## Finding a crystal with a chosen minimum direct gap among crystals that contain antimony

The task is to pick, from 11 crystals that contain antimony, a crystal whose minimum direct gap is 0.28 eV, give or take 0.06 eV. Each candidate is calculated in turn with LDA, using SIESTA 5.4.2.

The following table gives one value per candidate: its mean nearest-neighbour distance, as found in earlier calculations.

| candidate | mean nearest-neighbour distance (Å) |
|---|---|
| AlGaSbP (P3m1) | 2.4317 |
| Al4InSb5 (Cm) | 2.6638 |
| AlIn2Sb3 (I-4m2) | 2.7288 |
| AlGa2Sb3 (Imm2) | 2.6369 |
| B2SbAs (R3m) | 2.1155 |
| Al2In4Sb3P3 (Cm) | 2.5523 |
| SrSb2O6 (P-31m) | 2.0754 |
| TaFeSb (half-Heusler) | 2.5345 |
| TaSbC2 (R3m) | 2.0825 |
| Zr4CoIr3Sb4 (P-43m) | 2.6464 |
| TaSn2SbO6 (Pmm2) | 2.0436 |

Earlier calculations on crystals that contain antimony show a trend that guides our choice: crystals of this kind with a larger mean nearest-neighbour distance mostly have a smaller minimum direct gap.

We start with TaSbC2, whose minimum direct gap comes out as 1.48 eV. Since the value exceeds the target, the next candidate should have a larger mean nearest-neighbour distance. The calculation for TaFeSb, whose mean nearest-neighbour distance is 2.5345 Å, gives 1.47 eV. The result is above the target. Moving to a larger mean nearest-neighbour distance leads to AlIn2Sb3, whose mean nearest-neighbour distance is 2.7288 Å. The calculation gives 0.26 eV. This matches the target of 0.28 eV, so this crystal is the one we were looking for. The search took three runs.